Which shear strain between [110] and [001] gives GaAs (zinc blende) the wanted band gap?

For GaAs (zinc blende), the task is to find the shear strain between [110] and [001] at which the band gap comes to 0.31 eV, give or take 0.01 eV. The runs were done with PBEsol in GPAW 26.7.0. Since the calculations can only be done at 0, +0.75, +1.5 and +2.25 %, the question really comes down to which of these settings gets closest.

A first run at 0 % gives 0.38 eV.

Starting at an extreme setting has a useful consequence here: the value was too high, so every remaining candidate lies on the same side. The next run used +1.5 % and returned 0.32 eV.

That is close enough to 0.31 eV, so no further runs were needed.